Selection from crystals of space group P4/mmm on the basis of volume per atom

This memo sets out a search among 9 crystals of space group P4/mmm for a volume per atom of 24.729 Å³ within 0.600 Å³, calculating one candidate at a time with PET-OMat-S in UPET.

Each candidate's mean atomic mass is known in advance, as shown here.

```
candidate    mean atomic mass (u)
Zn2Al3Ni5                   50.52
Cu7Ir                       79.63
TaVP2                       73.46
HgPbSeS                    129.71
WMoN2                       76.95
Al4Ni2AgRh                  54.51
CaRuSeO2                    50.42
ScAlN2                      24.99
Zn2Ge2Te3Se                 92.22
```

For crystals of space group P4/mmm, previous results indicate that the volume per atom is mostly larger where the mean atomic mass is higher. The choice of the next candidate follows this trend.

1. Starting with WMoN2, the volume per atom comes out at 10.345 Å³.
2. Next comes HgPbSeS, chosen for its higher mean atomic mass of 129.71 u because the last result was too low, and it yields 25.936 Å³.
3. Being too high, this points towards a lower mean atomic mass. The candidate Zn2Ge2Te3Se, with a mean atomic mass of 92.22 u, gives 24.614 Å³.

This crystal fits the target, and the search stops here.